Crystals with the Heusler structure that contain silver with a chosen Fermi velocity

Question: which of 8 crystals with the Heusler structure that contain silver has a Fermi velocity of 13.93 ×10⁵ m/s, within 0.10 ×10⁵ m/s? The Fermi velocity is calculated with rSCAN in VASP, one candidate at a time.

Known beforehand: the mean atomic mass of every candidate.

| candidate | mean atomic mass (u) |
|---|---|
| MgZnAg2 | 76 |
| MgCdAg2 | 88 |
| Al2NiAg | 55 |
| LiInAg2 | 84 |
| LiGaAg2 | 73 |
| MgScAg2 | 71 |
| LiAlAg2 | 62 |
| MgInAg2 | 89 |

Earlier results for crystals with the Heusler structure that contain silver show a trend. Those with a higher mean atomic mass mostly have a higher Fermi velocity. This guides the choice.

The search begins with MgInAg2, whose Fermi velocity is 14.37 ×10⁵ m/s. The result is above the target. So the next pick is MgCdAg2, with a lower mean atomic mass of 88 u. It gives 14.17 ×10⁵ m/s. The last result is too high. So a crystal with a lower mean atomic mass is next: MgZnAg2, with 76 u. It gives 13.94 ×10⁵ m/s. MgZnAg2 reaches the target with 13.94 ×10⁵ m/s.